At which share of Ga replaced by Al does Ga5InN6 (Cm) attain a band gap of 1.1 eV, within 0.1 eV? PBE calculations in VASP address this. Within this study, simulations are restricted to 0, 40, 60, 80 and 100 %.

At 40 %, the initial calculation yields 1.8 eV. The value exceeds the target. Since a single run gives no direction, we try 0 % next, obtaining 1.1 eV. Agreement with the target of 1.1 eV is within the tolerance, which concludes the search after two runs.